This section seeks, among 8 films with (10-11) faces, a crystal whose minimum direct gap equals 0.339 eV to within 0.040 eV, with each candidate calculated in turn using PBEsol as implemented in the unnamed plane-wave code. Earlier calculations have already provided the mean nearest-neighbour distance for every candidate, and these values are collected below.

```
candidate           crystal structure    film  mean nearest-neighbour distance (Å)
TiZnO3(10-11)                     R-3  12.5 Å                                1.867
Ag6TeO6(10-11)                    R-3  10.0 Å                                2.056
Ca2SF2(10-11)                   P-3m1   9.0 Å                                2.291
In2O3(10-11)                     R-3c   9.1 Å                                2.066
GaInO3(10-11)                     R-3   8.6 Å                                1.922
Mg3P2(10-11)                    P-3m1  12.5 Å                                2.511
GeBi2Te2Se2(10-11)               R-3m   3.6 Å                                2.764
CaMg2Sb2(10-11)                 P-3m1  17.7 Å                                2.874
```

Among films with (10-11) faces, a larger mean nearest-neighbour distance has mostly gone together with a smaller minimum direct gap in earlier results, which provides a guide for the search.

1. The search opens with GaInO3(10-11), for which the minimum direct gap comes to 1.224 eV.
2. Because the value exceeds the target, Ca2SF2(10-11) is tried next, since its mean nearest-neighbour distance of 2.291 Å is larger. It returns 1.118 eV.
3. The result lies above the target, so the next candidate should have a larger mean nearest-neighbour distance. This is GeBi2Te2Se2(10-11), whose mean nearest-neighbour distance is 2.764 Å, and it yields 0.322 eV.

This crystal thus meets the target of 0.339 eV, which concludes the search.